For ZrS2 (CdI2 type), which strain along [11-20] under uniaxial stress gives a minimum direct gap of 2.46 eV? Within 0.01 eV is close enough. Calculations with G0W0@PBE in ABINIT will tell. The geometries come from an earlier relaxation with rev-vdW-DF2. Calculations can be run at -2.4, -1.6, -0.8 and 0 %, and at no other setting.

The first run is at -1.6 %. It gives 2.40 eV. That is too low. A second point is needed to see the trend. At 0 % the value is 2.46 eV. That lies within the tolerance. The search is complete after two runs.